At which strain along [1-100] under uniaxial stress does the volume per atom of NiCu (R-3m) reach 10.37 Å³? We allow a tolerance of 0.01 Å³ and find the answer with LDA calculations in VASP 6.6.1. We cannot choose any setting we like here. The only ones we can run are -2.4, -1.6, -0.8 and 0 %.

The search starts at 0 %, where the result is 10.42 Å³.

The value so far is too high. We know that stretching a crystal usually gives it more volume, so the next setting should lie on the side this points to. We try -1.6 %, which gives 10.36 Å³.

That result lies within the tolerance, and we can stop here. The search took two runs.